We look for the biaxial strain in the (010) plane that gives Fe3Co2Ni2 (Cm) a density of 8.4 g/cm³, within 0.1 g/cm³. Each run is an EAM calculation in LAMMPS 22 Jul 2025. Runs were possible at a fixed set of settings only. These were 0, +1.5, +3 and +4.5 %.

The first run is at +4.5 %. It gives 7.9 g/cm³. The search tries +3 % next and gets 8.1 g/cm³. The reason for this choice is simple. The value was too low, and stretching a crystal usually lowers its density.

That step went the right way but not far enough. So we go on to +1.5 %. It gives 8.2 g/cm³. The change helped but fell short. A run further along, at 0 %, gives 8.4 g/cm³. The target is reached, and the search ends after four runs.